I look among 8 crystals of the Cu3Au type that contain lead for one with a formation energy of 0.48 eV/atom, within 0.02 eV/atom. Each candidate is calculated separately with PBEsol in GPAW 26.7.0. The table below lists the volume per atom of each candidate, taken from earlier calculations.

| candidate | volume per atom (Å³) |
|---|---|
| Ir3Pb | 15.9 |
| Nb3Pb | 18.6 |
| ZnPb3 | 26.7 |
| Zn3Pb | 18.8 |
| NaPb3 | 28.4 |
| YPb3 | 27.6 |
| LaPb3 | 29.0 |
| MgPb3 | 27.8 |

Earlier results for crystals of the Cu3Au type that contain lead show that those with a larger volume per atom mostly have a lower formation energy. I use this to choose the next candidate. My first calculation is for NaPb3, which gives -0.14 eV/atom. The result is below the target. I therefore choose Nb3Pb, with a smaller volume per atom of 18.6 Å³, and get 0.13 eV/atom. I need a higher value, so I go to a crystal with a smaller volume per atom. For Ir3Pb, with 15.9 Å³, I get 0.47 eV/atom. It matches the target of 0.48 eV/atom within the tolerance, so this is the crystal I was looking for.